This search covers 12 crystals of three elements. The target is a band gap of 2.42 eV, within 0.10 eV. mBJ calculations in VASP 6.6.1 are run for one candidate at a time. The atomic positions and cell shapes were taken from a prior rev-vdW-DF2 relaxation.

For every candidate, the mean atomic mass is known in advance. It is listed below.

```
candidate  structure  mean atomic mass (u)
AlB4N5            Cm                 14.03
AlPN2           C2/m                 21.49
Pb8Se5S3          Pm                134.29
GeSnO2        P2_1/m                 55.83
GeSnS4         P-3m1                 53.26
AlBN2           Pmm2                 16.45
Cd3SO6        P2_1/m                 46.53
Sn4SeS3         Imm2                 81.25
GeSn3O4         C2/m                 61.59
Ge3SO6        P2_1/m                 34.59
GeSnO2          P4mm                 55.83
MgCdO2        P4/nmm                 42.18
```

The choice of candidates follows a trend seen in earlier results for crystals of three elements. In these, a higher mean atomic mass usually comes with a smaller band gap.

The first candidate is GeSnO2 (P2_1/m). Its band gap comes out as 0.91 eV. This is too low. A crystal with a lower mean atomic mass is next: AlPN2, with 21.49 u. It gives 2.44 eV. The tolerance is met by this crystal. The search took two runs in total.